The minimum direct gap of Mg2C (antifluorite) is to be brought to 0.69 eV, within 0.01 eV, by varying the thickness of a film with (111) faces. Each run is an LDA (VWN) calculation in FLEUR MaX-R8.1. All calculations use structures relaxed earlier with HSE06. Runs are possible only at the following settings: 9.4, 12.5, 15.7 and 18.8 Å.

At 18.8 Å the first run gives 0.96 eV. The value from the first run, taken at an end of the range, is too high. This leaves the settings on one side only, and 15.7 Å comes next, giving 0.90 eV.

Right direction, too short a step. Going further, to 12.5 Å, gives 0.82 eV. Since the last step fell short, the search goes on to 9.4 Å, which gives 0.69 eV. The target 0.69 eV is met within the tolerance, and the search ends.